### Search over pressure for the target lattice parameter c of Mg2Ni (P6_222)

This entry tracks a search for the pressure that brings the lattice parameter c of Mg2Ni (P6_222) to 12.27 Å, within 0.04 Å, using r2SCAN calculations in VASP 6.6.1. Calculations are available only at the following settings: 0, 5, 10, 15 and 20 GPa.

The first run, at 0 GPa, gives 13.07 Å. The value so far is too high. Since pressure usually shortens the lattice parameters, the next setting to try is 5 GPa, which gives 12.81 Å. A straight-line estimate through the last two runs lands at about 15.4 GPa. Since 15 GPa is the nearest available setting, that was run next, giving 12.43 Å. From the last two runs, a linear estimate places the target at about 19.2 GPa. At 20 GPa, the closest available setting, the result is 12.28 Å. That meets the target within the tolerance, which ends the search after four runs.